# Screening crystals of four elements for a given bulk modulus

This section looks for a bulk modulus of 121.97 GPa, within 5.00 GPa, among 10 crystals of four elements. We compute the bulk modulus of each candidate separately, with SevenNet-l3i5 in SevenNet 0.13.0.

The following table lists the volume per atom of the candidates. All values come from earlier calculations.

```
candidate            volume per atom (Å³)
NaNb2AgO6 (R3)                      12.73
Ag3Bi2SbS6 (P-3m1)                  22.28
ZnCdCu2O4 (Pm)                      13.13
MgScHC (P4/mmm)                     11.50
Ti2MnCdO6 (R-3)                     11.74
Cr2WMoN4 (P3m1)                      9.35
TiAl9Ni2Pt3 (R3)                    15.81
Zr2TiVC4 (Pmmm)                     11.53
Nb3SnPb2O9 (P4/mmm)                 13.89
KNaTa2O6 (P4/mmm)                   12.86
```

For crystals of four elements, a larger volume per atom mostly goes with a lower bulk modulus. The search uses this trend to pick candidates. The first candidate is Cr2WMoN4. Its bulk modulus comes out at 327.47 GPa. Since the result is too high, TiAl9Ni2Pt3 comes next. Its volume per atom of 15.81 Å³ is larger. The calculation gives 122.24 GPa. The crystal matches the target within the tolerance. The search ends.